We searched 16 sheets that contain sulfur for one with an electron affinity of 5.79 eV, to within 0.10 eV. Candidates were calculated one after the other with PBEsol in GPAW with local orbitals. Earlier calculations give the band gap of every candidate. These values are collected in the table below.

| candidate | band gap (eV) |
|---|---|
| Ga3Te2S | 1.7 |
| HfSn3S8 | 0.8 |
| WS2 | 2.0 |
| Sn3Se2S4 | 1.0 |
| HfSn3Se2S6 | 0.4 |
| PbS | 1.6 |
| Zr2Hf2Se3S5 | 0.5 |
| HfSn3Se6S2 | 0.2 |
| GeS | 1.3 |
| W2MoS6 | 1.9 |
| Ge2SeS | 1.0 |
| W3MoS8 | 1.9 |
| ZrHf2PtS8 | 0.8 |
| Sn2SeS | 1.0 |
| CdS | 0.8 |
| SnS | 1.3 |

Earlier results for sheets that contain sulfur show that those with a larger band gap mostly have a smaller electron affinity. We use this to guide the choice of candidates.

1. Starting with Zr2Hf2Se3S5, we obtain an electron affinity of 5.36 eV.
2. Since the result is too low, we moved to a smaller band gap and calculated HfSn3Se6S2 (0.2 eV), obtaining 5.80 eV.

This crystal satisfies the target of 5.79 eV, which ends the search.